Crystals that contain tungsten selected by formation energy

Which of 13 crystals that contain tungsten has a formation energy of −0.915 eV/atom, to within 0.080 eV/atom? The formation energy is obtained candidate by candidate from PBE calculations in VASP 6.6.1.

Earlier calculations give the mean nearest-neighbour distance of each candidate, as listed in the following table.

| candidate | mean nearest-neighbour distance (Å) |
|---|---|
| TiWC (R3m) | 2.111 |
| Ca2WSeO8 (I-4) | 1.863 |
| WMoB4 (P-6m2) | 1.941 |
| Co3Ni3WMo (P3m1) | 2.511 |
| NbWMo (P-3m1) | 2.776 |
| WGe2 (I4/mmm) | 2.704 |
| NbWSi4 (Cmmm) | 2.662 |
| Ti2WMoSe2S2 (P3m1) | 2.487 |
| WSO6 (P4/mmm) | 1.785 |
| AlWN2 (P-3m1) | 2.069 |
| CrReW2O12 (I4/mmm) | 1.864 |
| LiWO3 (R-3c) | 1.983 |
| Al4Co2WMo (Pmm2) | 2.588 |

The choice of candidates rests on a trend seen in earlier results for crystals that contain tungsten, where a larger mean nearest-neighbour distance mostly comes with a higher formation energy.

Calculated first, WMoB4 has a formation energy of −0.388 eV/atom.

Since the result is too high, WSO6 is chosen next for its smaller mean nearest-neighbour distance (1.785 Å). Its calculation yields −0.903 eV/atom.

This crystal is therefore the one sought, and the search ends.